### A hunt through crystals that contain potassium for a given band gap

Among 14 crystals that contain potassium, we seek one whose band gap is 2.2 eV, within 0.3 eV. Calculations with PBEsol in GPAW 26.7.0 check the candidates one at a time.

We already know the mean atomic mass of all candidates. Here it is.

```
candidate  structure  mean atomic mass (u)
CsK3          P4/mmm                  62.6
Rb2KAlF6       Fm-3m                  35.1
KLi2Sb       Heusler                  43.7
K4NiPt          R-3m                  68.4
K2SnF6           P-3                  34.5
K2MnF4        I4/mmm                  29.9
KVTe2            R3m                  86.3
KPb2PCl2       P-6m2                  92.6
KPbAs       P6_3/mmc                 107.1
K3SiBr7       P4/mbm                  64.1
K2TaBr6        Fm-3m                  82.1
K3TaNb2O9         Cm                  41.9
KYPb2O6        I-42m                  63.8
RbKAl2F8        Cmmm                  27.5
```

Earlier results for crystals that contain potassium show a pattern. Those with a higher mean atomic mass mostly have a smaller band gap. This guides the choice of the next candidate.

The first candidate is K2TaBr6. Its band gap comes out at 0.0 eV. To bring the value up, we need a lower mean atomic mass. CsK3 has 62.6 u and gives 0.0 eV. The result is below the target. We turn to a crystal with a lower mean atomic mass: K3TaNb2O9, at 41.9 u. Its result is 2.0 eV. That is close enough to 2.2 eV. The search among the crystals ends here.